**Finding the biaxial strain in the (001) plane that gives GeNi2O4 (spinel) a chosen volume per atom**

Calculations with rigid-ion Morse, run in LAMMPS, can tell us at which biaxial strain in the (001) plane the volume per atom of GeNi2O4 (spinel) comes to 10.06 Å³, within a tolerance of 0.01 Å³. It helps to keep in mind that the calculations cover just -0.75, 0, +0.75 and +1.5 %, and nothing beyond these settings.

Starting at +0.75 %, the calculation returns 10.21 Å³.

With the current result too high, physics offers a clear hint: stretching a crystal usually gives it more volume. Following that hint, the search moves to -0.75 %, which gives 10.06 Å³. That result lies within the tolerance, and the search ends here, after two runs.